Target mean nearest-neighbour distance for AlSb (zinc blende) and the strain along [110] under uniaxial stress that gets there

This search looks for the strain along [110] under uniaxial stress giving AlSb (zinc blende) a mean nearest-neighbour distance of 2.6884 Å, with a tolerance of 0.0003 Å. Each run is a MACE-MPA-0 calculation in MACE 0.3.16. We can run at -3, -1.5, 0, +1.5 and +3 % and at no other settings.

Starting at −3 %, the result is 2.6694 Å. Because stretching a crystal usually moves its atoms apart, and the current value is too low, 0 % is the setting to try next. It gives 2.6883 Å. That is within the tolerance of the target, so the search stops here after two runs.